Target: a volume per atom of 10.152 Å³ for WMo2N3 (P-6m2), with a tolerance of 0.030 Å³. The setting to vary is the biaxial strain in the (11-20) plane, and the calculations use PET-OMat-S in UPET 0.3.1. Only the settings -2, -1, 0, +1 and +2 % are available, so the search is limited to these values.

The search opens with a run at -2 %, which gives 9.883 Å³.

Our value is too low, and stretching a crystal usually gives it more volume. The search therefore moves to -1 %, where we get 9.986 Å³.

A linear estimate based on the last two runs gives +0.6 %. Next is +1 %, the closest available setting, with a result of 10.230 Å³.

A straight line through the last two runs reaches the target at about +0.4 %. The nearest available setting is 0 %, which gives 10.098 Å³.

No setting meets the tolerance. The target 10.152 Å³ falls between 0 % and +1 %, two neighbouring settings, and the closer of the two is 0 % at 10.098 Å³. Interpolating linearly between them gives about +0.4 %.